# Finding the strain along [001] under uniaxial stress that gives YScInN3 (Imm2) a target minimum direct gap

Which strain along [001] under uniaxial stress brings the minimum direct gap of YScInN3 (Imm2) to 1.37 eV, within 0.01 eV? The answer is sought with PBEsol in CP2K 2026.2. Calculations are available only at the following settings: -1.5, -0.75, 0, +0.75 and +1.5 %.

At 0 %, the result is 1.44 eV. The result exceeds the target. A second run at -0.75 %, needed to find the direction, yields 1.50 eV. From the last two runs, a linear estimate gives about +0.87 %. The closest available setting, +0.75 %, yields 1.37 eV. This lies within the tolerance of the target, so the search ends after three runs.